# Maximum zone-centre phonon frequency without LO shift among crystals of space group Pm

Which of 9 crystals of space group Pm has a maximum zone-centre phonon frequency without LO shift of 387 cm⁻¹, within 20 cm⁻¹? Candidates are calculated one by one with PBE in VASP. Available beforehand: mean atomic mass for every candidate.

| candidate | mean atomic mass (u) |
|---|---|
| Si3GeSn2N8 | 36.2 |
| Al7GaN8 | 23.2 |
| Si5GeN8 | 23.2 |
| Al7InN8 | 26.0 |
| MgCdGe2O4 | 43.2 |
| Si7Sn | 39.4 |
| Ga4SbAs2P | 72.7 |
| Al3InAs2P2 | 50.9 |
| Zn2Hg2SeS3 | 88.4 |

Earlier results for crystals of space group Pm show that a higher mean atomic mass mostly comes with a lower maximum zone-centre phonon frequency without LO shift. This guides the choice of candidate.

Starting with Al7InN8, the maximum zone-centre phonon frequency without LO shift comes out as 804 cm⁻¹.

The result is above target, so Al3InAs2P2, with a higher mean atomic mass of 50.9 u, is next. It gives 387 cm⁻¹.

Target met. This crystal ends the search after two runs.